I used PBE in VASP to find which of 13 films that contain tungsten reaches a density of states near the Fermi level of 0.50 states/eV per atom. The tolerance was 0.02 states/eV per atom, and each run covered one candidate. The mean nearest-neighbour distance of every candidate is already known from earlier calculations. I have listed them below.

| candidate | crystal structure | film | mean nearest-neighbour distance (Å) |
|---|---|---|---|
| TaNbW3(110) | I4mm | 6.8 Å | 2.72 |
| TiW2(100) | Fmmm | 4.8 Å | 2.58 |
| Nb2WCN2(010) | Amm2 | 17.7 Å | 2.19 |
| WN(10-10) | – | 8 Å, W at the surface | 1.98 |
| TiTaW2(010) | – | 9 Å, Ti at the surface | 2.71 |
| NbW3C4(100) | Imm2 | 7.4 Å | 2.12 |
| TaWN2(010) | Pmc2_1 | 5.8 Å | 2.12 |
| AgW2(11-20) | CdI2 type | 9.3 Å | 2.66 |
| W2Mo(001) | Fmmm | 20.2 Å | 2.71 |
| WMoSi2As2(100) | – | 8 Å, As at the surface | 2.63 |
| Nb2WMo2(110) | C2/m | 8.5 Å | 2.64 |
| W4Mo(010) | Fmmm | 4.5 Å | 2.60 |
| TiVW2N2(100) | Imm2 | 4.2 Å | 2.09 |

For films that contain tungsten, earlier results link the two properties. Those with a larger mean nearest-neighbour distance mostly have a higher density of states near the Fermi level. I picked candidates on that basis.

I started with NbW3C4(100), which gives 0.57 states/eV per atom. The result is above the target. I moved to a crystal with a smaller mean nearest-neighbour distance, TiVW2N2(100) with 2.09 Å. It comes out at 0.85 states/eV per atom. The rule of thumb doesn't hold for TiVW2N2(100). Its result moved away from the target, so mean nearest-neighbour distance is not the whole story. To bring the result down, we choose WN(10-10), whose mean nearest-neighbour distance of 1.98 Å is smaller. Its result is 0.51 states/eV per atom. So this is the crystal that meets 0.50 states/eV per atom.